# Target ionisation energy among films with (110) faces

Using RPBE+D3 in GPAW, we look through 8 films with (110) faces one by one for an ionisation energy of 7.1 eV, within 0.1 eV. The geometries used here come from an earlier relaxation with PBEsol. We already have the band gaps of all the candidates from earlier work:

```
candidate	crystal structure	film	band gap (eV)
InAs(110)	zinc blende	4.3 Å	1.61
MgO(110)	rock salt	7.4 Å	1.96
Rb3I2Br(110)	P4/mmm	12.1 Å	3.48
BaTe(110)	rock salt	19.7 Å	1.35
AlSb(110)	zinc blende	10.9 Å	0.54
SiO2(110)	I-42d	5.3 Å	4.46
InP(110)	–	8 Å, P at the surface	1.40
In2SbP(110)	–	8 Å, Sb at the surface	0.57
```

Previous results for films with (110) faces point to a trend: a larger band gap mostly comes with a higher ionisation energy. The search follows this trend.

The first candidate is InAs(110), and its ionisation energy comes out as 5.0 eV. The value falls short of the target, which points to a larger band gap. The next candidate is SiO2(110), with 4.46 eV, giving 7.1 eV. This is the crystal in question, found after two runs.